**Selection of a crystal by maximum zone-centre phonon frequency without LO shift from crystals of space group C2/m that contain nitrogen**

Among 11 crystals of space group C2/m that contain nitrogen, one with a maximum zone-centre phonon frequency without LO shift of 673 cm⁻¹, within 4 cm⁻¹, is sought. The maximum zone-centre phonon frequency without LO shift is calculated for one candidate after another with PET-MAD-S 1.6+D3(BJ) in UPET.

The candidates are listed below together with their bulk modulus, taken from earlier calculations.

<table>
<tr><th>candidate</th><th>bulk modulus (GPa)</th></tr>
<tr><td>Sc5InN6</td><td>198.8</td></tr>
<tr><td>Y2Sc2InN5</td><td>167.3</td></tr>
<tr><td>YSc2InN4</td><td>178.9</td></tr>
<tr><td>Sc4InN5</td><td>195.8</td></tr>
<tr><td>Sr2TaInN4</td><td>161.2</td></tr>
<tr><td>Y6ScAlN8</td><td>163.8</td></tr>
<tr><td>Sr2NbInN4</td><td>155.2</td></tr>
<tr><td>Sr2InSbN4</td><td>138.1</td></tr>
<tr><td>YSc2Al2N5</td><td>199.2</td></tr>
<tr><td>Sc2Al2GaN5</td><td>229.0</td></tr>
<tr><td>Y6AlGaN8</td><td>170.5</td></tr>
</table>

Earlier results for crystals of space group C2/m that contain nitrogen indicate that a higher bulk modulus mostly comes with a higher maximum zone-centre phonon frequency without LO shift, and the candidates are chosen with this in mind.

1. The search starts with YSc2Al2N5, giving 697 cm⁻¹.
2. The value lies above the target. The next candidate, Sc4InN5, has a lower bulk modulus (195.8 GPa) and yields 608 cm⁻¹.
3. The value lies below the target. The next candidate, Sc5InN6, has a higher bulk modulus (198.8 GPa) and yields 664 cm⁻¹.

No crystal was found. To reach 673 cm⁻¹, a bulk modulus between 198.8 GPa and 199.2 GPa would be required according to the results and the search rule, and no untried candidate has one. The value for Sc5InN6, 664 cm⁻¹, came closest.